The density of Al2Ru (I4/mmm) was calculated with VASP at the PBE level for several values of the strain along [100] under uniaxial stress, until a value of 6.089 g/cm³ was reached within 0.005 g/cm³. The available settings are restricted to -1, 0, +1 and +2 %.

The first calculation, performed at 0 %, yielded 6.127 g/cm³. The value obtained so far was too high. Since stretching a crystal usually lowers its density, the search moved to +1 %, which gave 6.100 g/cm³. A further step in the same direction was taken to +2 %, because the previous one had fallen short. This gave 6.073 g/cm³. The target of 6.089 g/cm³ falls between the results obtained with +1 % and +2 %, which are neighbouring settings, yet neither result lies within the tolerance. The nearer value, 6.100 g/cm³, corresponds to +1 %. An estimate of approximately +1.4 % is obtained by linear interpolation.

A complete list of the runs, given in the order of execution, is provided in the table below.

```
strain (%)  density (g/cm³)
0                     6.127
1                     6.100
2                     6.073
```